This search looks for the pressure at which YbGdAl2O6 (P-3m1) reaches a lattice parameter c of 11.3080 Å, within 0.0070 Å. I ran the calculations with PBEsol in VASP 6.6.1. The available settings are limited to 0, 2.5, 5 and 10 GPa, and I have no runs at any other value.

The first run, at 0 GPa, gave 11.3836 Å.

So far the result is too high. It is known that pressure usually shortens the lattice parameters. On that basis I continued with 5 GPa, which gave 11.3128 Å. The result lies within the tolerance of the target, so no further runs are needed.